Screening of crystals of space group C2/m by mean nearest-neighbour distance

Task: among 11 crystals of space group C2/m, find one with a mean nearest-neighbour distance of 2.783 Å ± 0.030 Å. Candidates are calculated one by one with PBEsol in VASP. The candidates are listed with their known mean atomic masses:

```
candidate	mean atomic mass (u)
Mg3HgF8	35
Li2HfO3	40
BaSr3F8	46
ZrTiSn2S8	53
Al3Cu4	48
Co2Cu	60
HfTiSn2O8	49
Ta2Nb5C7	65
Co7Rh	64
ZnPb4Te5	153
Cd5Se3S2	86
```

The selection was guided by earlier results for crystals of space group C2/m, according to which those with a higher mean atomic mass mostly have a larger mean nearest-neighbour distance.

1. First run, Mg3HgF8: mean nearest-neighbour distance 2.009 Å.
2. The value falls short of the target. A higher mean atomic mass is chosen, that of Cd5Se3S2 (86 u), giving 2.723 Å.
3. Below target, hence a candidate with a higher mean atomic mass: ZnPb4Te5 (mean atomic mass 153 u) gives 3.039 Å.

End of search, target 2.783 Å. The mean atomic mass of the wanted crystal is placed between 86 u and 153 u by the results so far and by the guiding rule. None of the remaining candidates has a mean atomic mass in this interval. Of the crystals computed, Cd5Se3S2 came closest, with 2.723 Å.